# Screening crystals that contain sulfur by minimum direct gap

Calculations in VASP with PBEsol give the minimum direct gap of one candidate at a time. The search covers 14 crystals that contain sulfur. The target is 2.8 eV, within 0.1 eV. We start from earlier calculations. They give the following formation energy for the candidates.

```
candidate	structure	formation energy (eV/atom)
Mg3Zn3Cd2S8	Cmm2	-0.98
TiZnCu2S4	I-42m	-0.76
MgGeCS	Pmm2	-0.05
Pt4Se3S5	Cm	-0.41
MgZn3Se2S2	Cm	-0.85
TaNbS5	Pmm2	-0.66
BeCd2Te2S	I-4m2	-0.41
Cd3HgS4	P-43m	-0.51
BeCd3Se2S2	Cmm2	-0.63
K2S3N2O3	Pm	-0.53
Mg3Zn2CdSe3S3	P31m	-1.01
CdAg2HgAs2S6	P1	-0.22
Zn4Te3S	P-43m	-0.46
Be5SeS4	I-4m2	-1.03
```

Among crystals that contain sulfur, a higher formation energy mostly goes with a smaller minimum direct gap. Earlier results show this. We use it to pick the next candidate.

1. First up: TiZnCu2S4, with a minimum direct gap of 0.8 eV.
2. Too low. We move to a lower formation energy and pick Mg3Zn2CdSe3S3 (−1.01 eV/atom). The result is 1.7 eV.
3. That is too low. So a crystal with a lower formation energy comes next: Be5SeS4, whose formation energy is −1.03 eV/atom. It gives 2.8 eV.

Close enough. This is the crystal with a result near 2.8 eV, and no more candidates are needed.